This part looks for a crystal among 13 crystals of space group Cmmm whose Fermi velocity is 11.937 ×10⁵ m/s, with a tolerance of 0.400 ×10⁵ m/s. Candidates are calculated one after the other with PBE, using FLEUR. The crystal structures used here had been relaxed beforehand with a different method, LDA. For every candidate, the mean atomic mass is already available, as shown below.

\begin{tabular}{lr}
\hline
candidate & mean atomic mass (u) \\
\hline
LiAg3 & 82.6 \\
Ag3Au & 130.1 \\
HfSi & 103.3 \\
FeRu & 78.5 \\
AgAuSb2 & 137.1 \\
ZrSi & 59.7 \\
TaW & 182.4 \\
Ag3Pd & 107.5 \\
CoCu3 & 62.4 \\
Fe3Co & 56.6 \\
Ag3Pt & 129.7 \\
MnFe3 & 55.6 \\
ZnAg3 & 97.2 \\
\hline
\end{tabular}

Earlier results for crystals of space group Cmmm show that those with a higher mean atomic mass mostly also have a higher Fermi velocity. This was used to guide the choice of candidates. The first calculation is for ZnAg3 and gives 11.429 ×10⁵ m/s. The result lies below the target, so Ag3Pd is tried next, as its mean atomic mass is higher (107.5 u). It gives 9.049 ×10⁵ m/s. Against the rule of thumb, Ag3Pd gives a value further from the target. So the mean atomic mass is only a rough guide, and more candidates are tried. Since the result is below the target, a crystal with a higher mean atomic mass is chosen next. This is AgAuSb2, whose mean atomic mass is 137.1 u, and it gives 12.173 ×10⁵ m/s. This result is close enough to the target of 11.937 ×10⁵ m/s, so the search ends with this crystal after three runs.